We want a crystal with a minimum direct gap of 1.35 eV, to within 0.07 eV, from a list of 10 crystals of space group R3m that contain sulfur. The calculations, with PBEsol in ABINIT, go one candidate at a time.

The starting point is the volume per atom of each candidate, which earlier calculations have already supplied:

```
candidate  volume per atom (Å³)
Al2CS                    15.377
MgZn2S3                  20.280
Zn2SeS                   20.745
Zn2BeS3                  17.511
CdPbSeS                  23.853
KNbS3                    22.885
ScCdSbS                  29.235
Zn5Se4S                  21.713
Tl3SbS3                  26.713
Zn2HgS3                  21.091
```

Previous results for crystals of space group R3m that contain sulfur point to a pattern. Those with a larger volume per atom tend to have a smaller minimum direct gap, and this pattern steers the search.

The first candidate is Zn2HgS3, whose minimum direct gap comes out at 0.68 eV. The last result lies below the target, which calls for a smaller volume per atom. The candidate Zn2BeS3, at 17.511 Å³, yields 2.79 eV. Joining the last two results with a straight line points to a volume per atom near 19.954 Å³. The closest remaining candidate is MgZn2S3, at 20.280 Å³, which yields 2.31 eV. To bring the value down toward the target, we take Zn2SeS, with a larger volume per atom of 20.745 Å³. Its result is 1.41 eV. With this, the target of 1.35 eV is met within the tolerance, and the search among the crystals is over.